The question here is which of 13 crystals that contain carbon has a volume per atom of 10.02 Å³, within 0.30 Å³. I calculated the volume per atom for one candidate at a time with PBE in VASP 6.6.1.

The following table gives the known mean atomic mass for every candidate.

```
candidate          mean atomic mass (u)
V3FeP2C (P-62m)                    40.4
NbAl5C6 (C2/m)                     25.0
TiNb2C3 (P-3m1)                    45.0
PrRh3C2 (P6/mmm)                   78.9
Dy2Mn17C3 (R-3m)                   58.9
Tm3FeB5C2 (Cmcm)                   58.2
Ta2WC3 (P-3m1)                     97.0
Pb5C3 (Pmm2)                      134.0
Ho5Mn2B2C5 (Cmmm)                  72.6
Er2FeBC (Pnma)                     82.6
CrNiC2O6 (R-3)                     23.1
Sn3Pb2C5 (C2)                      83.1
Zr2NbCN2 (P3m1)                    52.6
```

For crystals that contain carbon, earlier results indicate that the volume per atom is mostly larger where the mean atomic mass is higher. I chose the candidates accordingly.

I began with Zr2NbCN2, which gave 11.91 Å³. This is too high, so I turned to a crystal with a lower mean atomic mass: TiNb2C3, whose mean atomic mass is 45.0 u. It gave 10.92 Å³. From the last two results, a linear estimate pointed to a mean atomic mass of about 38.1 u. Among the remaining candidates, V3FeP2C was closest, with 40.4 u, and its result was 11.41 Å³. The result for V3FeP2C moved away from the target, against the rule of thumb, so the mean atomic mass is not all that counts. With the result too high, a lower mean atomic mass was called for, and NbAl5C6 (25.0 u) came next, giving 10.04 Å³. That places the crystal within the tolerance, and the search among the candidates ended there.